Which pressure gives Au (fcc) a volume per atom of 17.08 Å³, within 0.08 Å³? Calculations with PBE in Quantum ESPRESSO 7.5 settle this. The workflow accepts only 0, 4, 8 and 16 GPa as settings, so the answer has to come from this list.

Starting at 0 GPa, we obtain 17.91 Å³. So far the result is too high. We know that pressure lowers the volume per atom, so the next run uses 4 GPa and gives 17.45 Å³. A straight line through the last two points meets the target at roughly 7.2 GPa. At 8 GPa, the nearest setting, we get 17.05 Å³. With this result inside the tolerance, the search is complete.

The following table collects the runs described above in the order in which they were carried out.

```json
[
  {"pressure (GPa)": 0, "volume per atom (Å³)": 17.91},
  {"pressure (GPa)": 4, "volume per atom (Å³)": 17.45},
  {"pressure (GPa)": 8, "volume per atom (Å³)": 17.05}
]
```